The task was to determine the biaxial strain in the (001) plane that brings the in-plane stress of In6SbAs4P (Pm) to -2.08 GPa within 0.20 GPa. I used PBE in VASP for this. The calculations can only be carried out at -2, -1, +1 and +2 %, so the answer is limited to these settings.

The calculation at +2 %, the first of the series, gave 1.88 GPa. It is known that more stretching needs more tensile stress. As the value was too high, the next run used -1 %, and the result was -1.04 GPa.

Drawing a straight line through the last two results, one arrives at about -2.1 %. The closest setting available is -2 %, and it gave -2.16 GPa. As this is within the tolerance, no further runs were needed. The search took three runs in total.